The question here: at what biaxial strain in the (111) plane does the Fermi velocity of ZrN (rock salt) reach 10.273 ×10⁵ m/s, within 0.009 ×10⁵ m/s? We answer it with PBEsol calculations in the unnamed plane-wave code. In this set of calculations, runs are possible at -2.4, -1.6, -0.8 and 0 % and nowhere in between.

We start at 0 % and get 10.389 ×10⁵ m/s. We started at the edge of the range and landed too high. From here the search can only go one way, so we try −1.6 %. This gives 10.270 ×10⁵ m/s. That is within the tolerance, so the search ends here after two runs. Interpolated between the runs, the setting for exactly 10.273 ×10⁵ m/s comes out near −1.560 %.